**Search over share of S replaced by Se for a target density of S (P3_121)**

This search looked for the share of S replaced by Se that brought the density of S (P3_121) to 4.53 g/cm³, within 0.20 g/cm³, using PBE+D3(BJ) calculations in VASP. No runs were possible at settings other than 0, 33.3, 66.7 and 100 %.

The first run, at 0 %, gave 2.23 g/cm³.

The value from the first run, made at the edge of the available settings, was too low. This left settings on one side only. 66.7 % came next and gave 4.40 g/cm³. This met the target within the tolerance. In all, two runs were made.